This search seeks the biaxial strain in the (0001) plane for which the density of Ti8C5 (R-3m) equals 4.97 g/cm³ within 0.01 g/cm³. All runs are GFN1-xTB calculations in tblite. Only the settings -3.6, -2.4, -1.2 and 0 % are available for calculation.

The search starts at −2.4 %, which gives 4.90 g/cm³.

The search has so far given a value that is too low. We used the fact that stretching a crystal usually lowers its density to choose the next setting. That setting is −3.6 %. The result is 4.97 g/cm³. This is within the tolerance. The search is complete.